Calculations with PBEsol in Quantum ESPRESSO were used to find the share of Zn replaced by Hg giving ZnS (zinc blende) a volume per atom of 23.09 Å³, within 0.30 Å³. Runs were possible only at the following settings: 0, 25, 50, 75 and 100 %.

The first run, at 0 %, gave 19.17 Å³. After the first run at an extreme setting gave a value that was too low, the search was limited to settings on one side. The result for 25 % was 20.58 Å³. A straight line through the last two runs reached the target at about 70 %. The nearest setting available, 75 %, gave 23.72 Å³. The results at 25 % and 75 % bracketed the target. A run at 50 %, between them, gave 22.09 Å³. The search ended without a match. The settings 50 % and 75 % are neighbours, and their results bracketed 23.09 Å³, yet both fell outside the tolerance. The nearest was 75 %, at 23.72 Å³. Linear interpolation between them placed the target at about 65 %.